**Among crystals that contain scandium, a crystal with the wanted band gap**

Which of 13 crystals that contain scandium has a band gap of 1.373 eV, within 0.100 eV? To answer this, we run PW91 calculations in GPAW 26.7.0, one candidate at a time. Before these calculations, we relax the crystal structures with r2SCAN.

We already know the mean atomic mass of all candidates, as the following table shows.

```
candidate	structure	mean atomic mass (u)
ScInO3	R32	41.55
ScTaPb2O6	P4/mmm	73.63
Y2ScInN4	Cm	49.20
ScCdGe	P6_3mc	76.67
Y3Sc3AlN7	Cm	37.62
KScPb2O6	Amm2	59.44
ScAlN2	Cm	24.99
ScAuGe	P6_3mc	104.85
KScPb2Se6	Amm2	97.23
Sc3Al2BN6	P3m1	23.64
Sc3AlIn3N7	Cm	43.17
ScNbO4	P-4m2	33.64
KScPb2S6	Amm2	69.08
```

Earlier results for crystals that contain scandium show that those with a higher mean atomic mass mostly have a smaller band gap. I use this to guide the choice.

The search opens with ScAlN2, which gives 2.653 eV. This is above the target, so we pick a crystal with a higher mean atomic mass next: KScPb2O6, with a mean atomic mass of 59.44 u. It gives 0.000 eV. We fit a straight line to the last two results and obtain a mean atomic mass of about 41.61 u for the target. The closest remaining candidate, ScInO3 with 41.55 u, gives 2.941 eV. The last two results suggest, by a straight line, a mean atomic mass of about 51.09 u for the target. Among the candidates left, Y2ScInN4 (49.20 u) is nearest, and its result is 0.995 eV. A straight line through the last two results places the target at a mean atomic mass of about 47.71 u. Of the remaining candidates, Sc3AlIn3N7 comes closest (43.17 u), and it gives 1.344 eV. That is close enough to 1.373 eV, and the search ends with this crystal.